Out of 8 crystals that contain arsenic, which one comes to a band gap of 1.18 eV, within 0.01 eV? We check the candidates one after another with PBEsol+D3(BJ)-ATM in the unnamed plane-wave code. Earlier calculations already give the volume per atom of each candidate, as listed below.

| candidate | structure | volume per atom (Å³) |
|---|---|---|
| MgSiAs2 | I-42d | 22.65 |
| Al4GaAs4P | R3m | 21.78 |
| In3AsP2 | P3m1 | 25.61 |
| Al3AsP2 | P3m1 | 20.76 |
| AlAs | zinc blende | 22.30 |
| Al2AsP | P3m1 | 21.13 |
| Ga3AsP2 | P3m1 | 20.42 |
| NaMgAs | P4/nmm | 21.63 |

Earlier results for crystals that contain arsenic offer a useful guide: those with a larger volume per atom mostly have a smaller band gap.

1. First up is Al2AsP, and its band gap is 1.48 eV.
2. The value lies above the target. A crystal with a larger volume per atom should help, so MgSiAs2 (22.65 Å³) is next, giving 0.96 eV.
3. The linear estimate from the last two results is a volume per atom of about 22.01 Å³. That makes Al4GaAs4P, with 21.78 Å³, the nearest remaining match, and it gives 1.13 eV.
4. Drawing a straight line through the last two points suggests a volume per atom of roughly 21.52 Å³. The nearest remaining candidate is NaMgAs (21.63 Å³), which gives 1.19 eV.

This crystal fits the target of 1.18 eV, and the search ends here.